### The effective electron mass of crystals of space group P6_3mc: selection of a crystal with the wanted value

Sought is the crystal among 13 crystals of space group P6_3mc with an effective electron mass of 0.33 mₑ, within 0.02 mₑ. The effective electron mass is calculated one candidate at a time with PBE in Quantum ESPRESSO. Values of band gap already calculated for the candidates are collected in the following table.

| candidate | band gap (eV) |
|---|---|
| ZnHgS2 | 0.35 |
| CaHClO | 5.28 |
| GeSiC2 | 1.84 |
| MgZn2O3 | 1.36 |
| Ba3AlPO7 | 3.38 |
| Ba3GaPO7 | 3.32 |
| AlNO4 | 4.30 |
| VAlO4 | 3.32 |
| AsH4F | 4.93 |
| Ba3BPO7 | 3.44 |
| ZrSi2C3 | 0.66 |
| BaIn2SbP | 0.40 |
| SiSnC2 | 1.13 |

Among crystals of space group P6_3mc, a larger band gap has mostly been found together with a larger effective electron mass in earlier calculations, and the search is guided accordingly.

1. First, Ba3BPO7 is calculated. Its effective electron mass is 0.60 mₑ.
2. Since the value is too high, Ba3GaPO7 is calculated next for its smaller band gap of 3.32 eV. The result is 0.50 mₑ.
3. The result is too high. GeSiC2, whose band gap is smaller at 1.84 eV, follows and gives 0.38 mₑ.
4. A linear estimate from the last two results places the target near a band gap of 1.22 eV. The closest remaining candidate, SiSnC2 at 1.13 eV, yields 0.32 mₑ.

This crystal is therefore the one that was sought, and the search ends.